Finding the biaxial strain in the plane normal to [111] that gives HgSe (zinc blende) a chosen volume per atom

Here the biaxial strain in the plane normal to [111] serves as the setting to be tuned. The goal is a volume per atom of 30.98 Å³ for HgSe (zinc blende), within 0.06 Å³, as calculated with PBE in the unnamed code. The available runs cover the settings -1.67, -1.25, -0.83, -0.42, 0, +0.42, +0.83, +1.25, +1.67, +2.08 and +2.5 %. No other setting can be run.

Starting at 0 %, the calculation returns 30.66 Å³.
The value obtained so far was too low. It is known that stretching a crystal usually gives it more volume. The next run therefore used +1.25 %, on the side this points to. It gave 31.13 Å³.
Following a straight line through the two latest results, the target should lie near +0.85 %. The run is made at +0.83 % and yields 30.97 Å³.
This value is within the tolerance. The search ends after three runs.